My target is a density of 7.353 g/cm³ for CoIr2RuSi8 (P2/m), with a tolerance of 0.004 g/cm³. I vary the strain along [010] under uniaxial stress and calculate each setting with PET-OMAD-S in UPET 0.3.1. Runs are possible only at -3, -1.5, 0, +1.5 and +3 %, so the answer has to come from these settings.

I started at 0 %, which gives 7.382 g/cm³. The value so far was too high. Since stretching a crystal usually lowers its density, I moved to +3 %, on the side this points to, and obtained 7.326 g/cm³. From a straight line through the two most recent points, the target should be near +1.6 %. Running at +1.5 %, the closest available setting, gives 7.353 g/cm³. That is close enough to the target of 7.353 g/cm³, and the search ends here.